Using MACE-MPA-0 in MACE, I calculate the formation energy of 10 crystals of space group P4_2/mcm one by one until one comes to -3.33 eV/atom, within 0.10 eV/atom.

Before starting, I list the mean nearest-neighbour distance of the candidates, which earlier calculations have already provided.

<table>
<tr><th>candidate</th><th>mean nearest-neighbour distance (Å)</th></tr>
<tr><td>SrCaRu2O6</td><td>2.098</td></tr>
<tr><td>FeGePb</td><td>2.708</td></tr>
<tr><td>Sb2O3</td><td>2.289</td></tr>
<tr><td>Bi2O3</td><td>2.372</td></tr>
<tr><td>Y2O3</td><td>2.261</td></tr>
<tr><td>Sc2O3</td><td>2.105</td></tr>
<tr><td>LaAl2BiO6</td><td>2.041</td></tr>
<tr><td>SrHf2PbO6</td><td>2.204</td></tr>
<tr><td>BaSrHf2O6</td><td>2.229</td></tr>
<tr><td>GaInTeSe</td><td>2.764</td></tr>
</table>

To pick candidates, I rely on what earlier results show for crystals of space group P4_2/mcm: those with a larger mean nearest-neighbour distance mostly have a higher formation energy.

For BaSrHf2O6, the first candidate, I get a formation energy of -3.53 eV/atom. Since the value is too low, I move to Y2O3, whose mean nearest-neighbour distance is larger at 2.261 Å. The result is -3.38 eV/atom. This is the crystal I was after, which ends the search.